# Target minimum direct gap in crystals of space group P2_1/c: a candidate search

A minimum direct gap of 4.3 eV, with a tolerance of 0.1 eV, is to be found among 11 crystals of space group P2_1/c. Each candidate is calculated separately with PBEsol in VASP.

The following table lists the previously calculated volume per atom of each candidate.

```
candidate,volume per atom (Å³)
CaMgO4,11.0
Zn3N2O8,9.8
Na2Be2O3,9.0
BaSnO2,19.4
LaCuS2,19.8
HfSnO4,12.3
NbNO,10.5
SiP2O7,9.5
RuSbS,18.1
NiHgO2,12.7
BeCuN,10.0
```

Previous results on crystals of space group P2_1/c were used as a guide. For these, a larger volume per atom has mostly been accompanied by a smaller minimum direct gap.

A first calculation for NiHgO2 yields 0.7 eV. This is too low, so a crystal with a smaller volume per atom is taken next: Na2Be2O3, with a volume per atom of 9.0 Å³. It gives 4.3 eV. The search therefore stops here, since this is the crystal that was sought.